For LuYAl2O6 (P-3m1), the goal is a band gap of 3.50 eV, with a tolerance of 0.01 eV. The setting to vary is the biaxial strain in the (0001) plane, and each run is a PBE calculation in SIESTA. The available runs cover -1, 0, +1 and +2 % and nothing in between.

At +1 %, the first calculation yields 3.43 eV. To see which way the value moves after a first result that is too low, we add a run at -1 % and obtain 3.58 eV. Treating the change between the last two runs as linear, we expect the target near +0.1 %. The run at 0 %, the nearest available, gives 3.50 eV. This result falls inside the tolerance, and the search stops here.